### Picking one of the films with (001) faces that contain niobium by its density of states near the Fermi level

Here we search among crystals. There are 16 films with (001) faces that contain niobium to choose from. We want a density of states near the Fermi level of 0.91 states/eV per atom (within 0.03 states/eV per atom). Each calculation uses VASP with PBEsol and covers one candidate.

The table below lists the mean nearest-neighbour distance for each candidate. These values come from earlier calculations.

```json
[
  {"candidate": "NbWSi4(001)", "crystal structure": "I4_1/amd", "film": "4.0 Å", "mean nearest-neighbour distance (Å)": 2.49},
  {"candidate": "Ta2NbSi6(001)", "crystal structure": "C222", "film": "13.1 Å", "mean nearest-neighbour distance (Å)": 2.58},
  {"candidate": "NbIrSi(001)", "crystal structure": "Pnma", "film": "10.9 Å", "mean nearest-neighbour distance (Å)": 2.47},
  {"candidate": "Nb2CN(001)", "crystal structure": "Pmmn", "film": "12.5 Å", "mean nearest-neighbour distance (Å)": 2.16},
  {"candidate": "Nb(001)", "crystal structure": "bcc", "film": "4.9 Å", "mean nearest-neighbour distance (Å)": 2.72},
  {"candidate": "NbWSi(001)", "crystal structure": "–", "film": "10 Å, Si at the surface", "mean nearest-neighbour distance (Å)": 2.61},
  {"candidate": "MgNb2O5(001)", "crystal structure": "Cmcm", "film": "14.7 Å", "mean nearest-neighbour distance (Å)": 1.94},
  {"candidate": "Ta2Nb2Mo2C3(001)", "crystal structure": "C2/m", "film": "20.9 Å", "mean nearest-neighbour distance (Å)": 2.13},
  {"candidate": "HfNbC2(001)", "crystal structure": "–", "film": "9 Å, Hf at the surface", "mean nearest-neighbour distance (Å)": 2.20},
  {"candidate": "TaNb2C3(001)", "crystal structure": "I4/mmm", "film": "6.7 Å", "mean nearest-neighbour distance (Å)": 2.15},
  {"candidate": "Nb2Ge3O10(001)", "crystal structure": "–", "film": "7 Å, Nb at the surface", "mean nearest-neighbour distance (Å)": 1.89},
  {"candidate": "TaNbC2(001)", "crystal structure": "–", "film": "9 Å, Nb at the surface", "mean nearest-neighbour distance (Å)": 2.13},
  {"candidate": "Nb3CN2(001)", "crystal structure": "Immm", "film": "14.1 Å", "mean nearest-neighbour distance (Å)": 2.14},
  {"candidate": "ZrNb(001)", "crystal structure": "P2_1/m", "film": "5.7 Å", "mean nearest-neighbour distance (Å)": 2.73},
  {"candidate": "Nb3Au2(001)", "crystal structure": "–", "film": "8 Å, Au at the surface", "mean nearest-neighbour distance (Å)": 2.82},
  {"candidate": "Ta2NbC3(001)", "crystal structure": "Cmcm", "film": "6.7 Å", "mean nearest-neighbour distance (Å)": 2.15}
]
```

We can use a trend seen in films with (001) faces that contain niobium. Those with a larger mean nearest-neighbour distance mostly have a higher density of states near the Fermi level.

Our first calculation is for NbWSi(001). It gives 0.67 states/eV per atom. With the result below the target, the search moved to ZrNb(001), whose mean nearest-neighbour distance is larger at 2.73 Å, and obtained 1.67 states/eV per atom. Since the value exceeds the target, the next candidate should have a smaller mean nearest-neighbour distance. This is Nb(001), at 2.72 Å, which yields 0.92 states/eV per atom. We have found the crystal we were looking for. The search is over.